### Screening crystals of space group P2_1/m for a given transverse speed of sound

Which of 10 crystals of space group P2_1/m has a transverse speed of sound of 3.4 km/s, within 0.1 km/s? The transverse speed of sound is calculated for one candidate at a time with PBE in the unnamed code.

Known from earlier work, the mean nearest-neighbour distance of each candidate is shown below.

| candidate | mean nearest-neighbour distance (Å) |
|---|---|
| Y2Si2O7 | 1.74 |
| NiPd2IrGe2 | 2.42 |
| Sb2Te2S | 2.77 |
| Ba2Cd2BiAsF2 | 2.76 |
| HfTi2N3 | 2.13 |
| BeAlGaO4 | 1.73 |
| Sb2Te2Se | 2.89 |
| Y2O3 | 2.26 |
| Ni3PdSi4 | 2.31 |
| BeAl2O4 | 1.72 |

For crystals of space group P2_1/m, previous calculations show a trend: as the mean nearest-neighbour distance rises, the transverse speed of sound mostly falls. A larger mean nearest-neighbour distance therefore suggests a lower transverse speed of sound.

First comes Sb2Te2S, whose transverse speed of sound is 1.2 km/s.

The last value is too low. A smaller mean nearest-neighbour distance points to HfTi2N3, at 2.13 Å, which gives 4.4 km/s.

A straight line through the last two results puts the target at a mean nearest-neighbour distance of about 2.33 Å. Of the remaining candidates, Ni3PdSi4 comes nearest, with 2.31 Å, and it gives 3.4 km/s.

With a value this close to the target of 3.4 km/s, this crystal is the answer, found after three runs.